The search concerns ZnS (P6_3mc): which biaxial strain in the (11-20) plane gives a mean nearest-neighbour distance of 2.330 Å, within 0.001 Å? It is carried out with PBEsol in VASP 6.6.1. No settings other than -0.8, 0, +0.8 and +1.6 % are available for runs.

The first run is made at 0 %. Result: 2.320 Å.
So far the result is too low. It is known that stretching a crystal usually moves its atoms apart. The next setting was therefore +1.6 %, which gave 2.330 Å.
This is within the tolerance of the target, and the search ends.